The question is at which thickness of a hydrogen-capped film with (10-10) faces the ionisation energy of SiC (wurtzite) reaches 4.960 eV, within 0.006 eV. I answer it with PBE calculations in Quantum ESPRESSO. I can run the calculations only at the following settings: 5.4, 8, 10.7 and 13.4 Å.

At 5.4 Å, the first calculation yields 5.077 eV. I began at the extreme setting of the range. That result was above the target, which leaves only the settings on one side. With 8 Å I get 4.994 eV. The last step went the right way, but not far enough. I go on to 10.7 Å and obtain 4.961 eV. With this the target is met, and I close the search after three runs.